Which of 14 crystals of space group C2/m that contain chlorine has a band gap of 4.98 eV, within 0.20 eV? We calculate the band gap with LDA in FLEUR, one candidate at a time. Structure relaxation precedes these calculations and uses PBE+D3(BJ).

The following list shows the mean atomic mass, known for all candidates.

```
candidate	mean atomic mass (u)
LiGaCl4	36.41
MgZnCl4	38.58
ZnCdCl4	53.27
ScAuCl4	63.95
YCl3	48.81
AlCl3	33.33
CuCl2	44.82
CaCdCl4	49.05
CuBiCl4	69.05
Mg2ZnCl6	36.30
AlAuCl4	60.96
CuSbCl4	54.52
CdHgCl4	75.80
GaCuCl4	45.84
```

In crystals of space group C2/m that contain chlorine, a higher mean atomic mass usually comes with a smaller band gap, according to earlier results. The search relies on this.

For CuCl2, the first candidate, the calculation gives 0.00 eV.

That is too low, so the next candidate has a lower mean atomic mass: AlCl3, at 33.33 u. It gives 4.88 eV.

This is the crystal sought. The search takes two runs in all.